At what strain along [0001] under uniaxial stress does the band gap of MgPbSeS (R3m) come to 1.450 eV, within 0.010 eV? Calculations with GLLB-SC in GPAW 26.7.0 answer this. The calculations use structures relaxed earlier with PBEsol. The computed data cover only the settings -2.4, -1.2, 0, +1.2 and +2.4 %.

The first run, at 0 %, gives 1.573 eV.

To learn which way lowers the value, which is too high, a second run at −2.4 % follows, with 1.689 eV.

By a straight line through the two latest runs, the target lies at about +2.5 %, so +2.4 % is next, giving 1.453 eV.

This is within the tolerance of the target, and the search ends.